Let's search 12 crystals that contain indium for one whose shear modulus comes to 37.09 GPa, within 4.00 GPa, calculating one candidate at a time with PBEsol in the unnamed plane-wave code.

Here is the formation energy for every candidate, taken from earlier calculations:

| candidate | structure | formation energy (eV/atom) |
|---|---|---|
| InBPN | R3m | −0.21 |
| ZnInAsTe | R3m | −0.29 |
| Hf3InN4 | Pm-3m | −1.23 |
| RbIn | Fd-3m | −0.02 |
| In2Cu2Au | P3m1 | −0.09 |
| YSc4InN6 | Cm | −1.61 |
| GaIn3SbP3 | R3m | −0.16 |
| InCuAg2 | I-4m2 | 0.01 |
| Al2In3P5 | I-4m2 | −0.34 |
| Y2InN3 | P-3m1 | −1.18 |
| Ti2In | P6_3/mmc | −0.16 |
| YAl2InN4 | P-42m | −0.98 |

Because earlier results for crystals that contain indium show a higher formation energy mostly paired with a lower shear modulus, the formation energy guides which candidate to try. First up is YAl2InN4, at 54.84 GPa. The value is too high. A crystal with a higher formation energy is taken next, Al2In3P5 (−0.34 eV/atom), and gives 36.71 GPa. That matches 37.09 GPa, so the search ends here after two runs.